# The share of Sb replaced by As at which AlGaIn2Sb4 (Cm) reaches a target lattice parameter a

The question here is which share of Sb replaced by As sets the lattice parameter a of AlGaIn2Sb4 (Cm) to 14.83 Å, within 0.05 Å, and we answer it with PBE calculations in VASP. Calculations are possible at 0, 25, 50, 75 and 100 % and at no intermediate or further settings.

Our first run uses 100 % and returns 14.02 Å. A first result below the target at the outermost setting leaves only one direction open. The search therefore turns to 50 % and finds 14.53 Å.

A linear estimate from the last two runs places the target near 21 %. We run at 25 %, the closest setting available, and obtain 14.80 Å. The run at 25 % gives 14.80 Å, which meets the target of 14.83 Å. The search takes three runs.